The question here is which of 10 crystals of space group P2_1 has a Debye temperature of 257 K, within 10 K. The Debye temperature is calculated for one candidate at a time with MACE-MPA-0 in MACE.

Earlier calculations already provide the volume per atom for every candidate, and these values are collected in the following table.

```json
[
  {"candidate": "HfNbNO3", "volume per atom (Å³)": 11.60},
  {"candidate": "NbAlO4", "volume per atom (Å³)": 10.20},
  {"candidate": "CsSbH2O4", "volume per atom (Å³)": 18.71},
  {"candidate": "Mg2AlInP2O10", "volume per atom (Å³)": 13.70},
  {"candidate": "NiRuSi2", "volume per atom (Å³)": 12.17},
  {"candidate": "TiNbO4", "volume per atom (Å³)": 10.69},
  {"candidate": "CoRuSi2", "volume per atom (Å³)": 12.07},
  {"candidate": "HfSiN2O", "volume per atom (Å³)": 15.60},
  {"candidate": "Ge4SnC", "volume per atom (Å³)": 20.31},
  {"candidate": "GaRu2P", "volume per atom (Å³)": 13.75}
]
```

Since, among crystals of space group P2_1, the Debye temperature has mostly been lower where the volume per atom is larger, the workflow takes this into account when choosing the next candidate.

The first calculation, for NbAlO4, yields 619 K. With the last result too high, Ge4SnC is chosen next for its larger volume per atom of 20.31 Å³. Its calculation gives 254 K. Ge4SnC meets the target of 257 K with 254 K, after two runs.